### Tuning the volume per atom of Ga3AlAs4 (P3m1) by strain along [0001] under uniaxial stress

At what strain along [0001] under uniaxial stress does the volume per atom of Ga3AlAs4 (P3m1) reach 23.21 Å³, within 0.02 Å³? Calculations with GFN1-xTB in tblite were used to find out. Bear in mind that we can only look at -1.5, -0.75, 0, +0.75 and +1.5 %, since those are the settings for which runs can be done here.

The search begins at 0 %, which gives 23.40 Å³. The value so far is too high. Since stretching a crystal usually gives it more volume, the next setting to try is -0.75 %, which gives 23.30 Å³.

A straight-line estimate through the last two runs lands at about -1.43 %. Since -1.5 % is the nearest available setting, that was run next, giving 23.20 Å³. The search is finished: the result lies within the tolerance, reached in three runs.